Among 14 crystals that contain oxygen, one with an elastic constant C12 of 88.43 GPa, within 6.00 GPa, was sought. Each candidate was calculated in turn with PET-OMat-S in UPET. Earlier calculations had already given the volume per atom of every candidate. These values are listed below.

| candidate | structure | volume per atom (Å³) |
|---|---|---|
| Ba2YNbO6 | Fm-3m | 15.61 |
| HfO2 | I4/m | 14.59 |
| Co3TeO6 | R3 | 11.10 |
| ScGaBi2O6 | R3 | 13.30 |
| RbAlC2O6 | R-3 | 12.63 |
| La3Al2FeO9 | P4/mmm | 11.22 |
| BeSO4 | I-4 | 12.31 |
| GeO2 | P3_221 | 14.39 |
| VGaO3 | R32 | 10.44 |
| Si2BiSbO8 | I-4m2 | 12.21 |
| Ba3Sn2O7 | I4/mmm | 16.09 |
| Ba2MnMoO6 | Fm-3m | 14.24 |
| CrCoO3 | R3c | 9.43 |
| VAlO3 | cubic perovskite | 9.65 |

The choice was guided by earlier results for crystals that contain oxygen, in which a larger volume per atom mostly went with a lower elastic constant C12. The calculation for Co3TeO6, taken first, gave 126.22 GPa. The value was above the target. A larger volume per atom was needed, and RbAlC2O6, at 12.63 Å³, gave 33.76 GPa. From the last two results, a linear estimate placed the target near a volume per atom of 11.73 Å³. The candidate closest to this, Si2BiSbO8 with 12.21 Å³, gave 29.42 GPa. Against the rule of thumb, Si2BiSbO8 took the result further from the target. The volume per atom was clearly not the only factor, and the search continued. Being too low, the result pointed to a smaller volume per atom. La3Al2FeO9 (11.22 Å³) was calculated next and gave 92.19 GPa. That result was within the tolerance, and the search among the crystals ended with this one.